Aim: to find the strain along [001] under uniaxial stress at which the transverse strain of SiGeSn2O8 (Cmmm) reaches -0.59 %, within 0.07 %. Method: rigid-ion Morse calculations in LAMMPS. The available settings are limited to -2.4, -1.2, +1.2 and +2.4 %, and each run uses one of these.

An initial run at -2.4 % returns 0.68 %.

The current result is too high. It is known that a crystal that is stretched in one direction usually shrinks across it, so the search moves to +1.2 %, where the value is -0.32 %.

A straight line through the last two runs reaches the target at about +2.2 %. The nearest available setting is +2.4 %, which gives -0.64 %.

That lies within the tolerance, and no further runs are needed.